**The electron affinity of sheets that contain selenium and a search for a target value**

Using LDA in VASP, I calculate the electron affinity of one candidate at a time until one of 14 sheets that contain selenium reaches 5.396 eV, within 0.020 eV. All structures come from an earlier relaxation with PBE+D3(BJ).

From earlier calculations I already know the band gap of each candidate:

| candidate | form | band gap (eV) |
|---|---|---|
| Bi2TeSe2 | turned 180°, Se over Te | 0.67 |
| GaInSeS | 3 layers | 0.79 |
| InSe | single layer | 1.53 |
| HfSe2 | 5 layers | 0.21 |
| ZrHfSnSe6 | 2 layers | 0.21 |
| PtSnSe4 | single layer | 0.71 |
| Bi4TeSe5 | single layer | 0.83 |
| ZrSe3 | single layer | 0.22 |
| Bi2Se2S | 2 layers | 0.43 |
| GaInSe2 | 4 layers | 0.56 |
| ZrHf2Se6 | 3 layers | 0.20 |
| BiSbSe3 | 2 layers | 0.41 |
| Bi4Te5Se | 2 layers | 0.44 |
| ZrHfSe4 | single layer | 0.29 |

I choose the next candidate using a trend from earlier results: in sheets that contain selenium, a larger band gap mostly comes with a smaller electron affinity.

I start with GaInSe2, whose electron affinity comes out as 5.120 eV.

Since the value is too low, I choose a crystal with a smaller band gap, namely ZrHf2Se6 at 0.20 eV. Its result is 5.456 eV.

From the last two results, a straight line suggests a band gap near 0.26 eV. I take ZrHfSe4, the nearest of those left at 0.29 eV, and obtain 5.399 eV.

This crystal meets the requirement, so no further candidates need to be checked.